Using HSE06@PBE in GPAW 26.7.0, I search for the pressure that gives ZrGeO4 (I-4m2) a band gap of 4.93 eV, with a tolerance of 0.02 eV. The geometries come from a prior relaxation carried out with PBEsol. The available settings are 0, 2, 4, 6 and 8 GPa. I cannot run the calculation at any other value.

The run at 2 GPa comes first and gives 4.75 eV.

This is too low. To learn which way to move, I run a second point at 6 GPa, which gives 4.93 eV.

With that, the target is met and no further runs are needed.